The band gap of HfO2 (P4_2/nmc) should reach 2.46 eV, within 0.04 eV. The share of Hf replaced by Ti needed for this is found by PBEsol calculations in VASP 6.6.1. Only the settings 0, 50, 75 and 100 % are accessible to the calculations.

We start at 0 % and obtain 4.59 eV.
With the value of the first run too high at the extreme setting, the search can proceed in one direction only. It continues with 75 %, giving 2.49 eV.
The result is within tolerance, which ends the search after two runs.